### Reaching a target mean nearest-neighbour distance in Si2SnO6 (C222) by varying the biaxial strain in the (001) plane

Which biaxial strain in the (001) plane gives Si2SnO6 (C222) a mean nearest-neighbour distance of 1.6660 Å, within 0.0004 Å? We find out by calculation with CHGNet 0.3.0 in the chgnet package. Only the settings -2.4, -1.2, 0, +1.2 and +2.4 % are open to us.

The first run, at 0 %, gives 1.6616 Å. So far the value is too low. We know that stretching a crystal usually moves its atoms apart. The search therefore moves to +2.4 %. The result is 1.6660 Å. The target was 1.6660 Å. This result lies within the tolerance, so we stop after two runs.